# Finding the biaxial strain in the (010) plane that gives TiNbSi4 (F222) a chosen mean nearest-neighbour distance

The question: at which biaxial strain in the (010) plane does the mean nearest-neighbour distance of TiNbSi4 (F222) reach 2.467 Å, within 0.004 Å? Calculations with PET-OMat-S in UPET answer it. Only the settings -3.6, -2.4, -1.2 and 0 % are open to us.

At -1.2 %, the first run yields 2.523 Å.

So far the value is too high. We know that stretching a crystal usually moves its atoms apart. The search therefore moves to -3.6 %. The result is 2.466 Å.

That result is close enough to the target of 2.467 Å. The search stops here.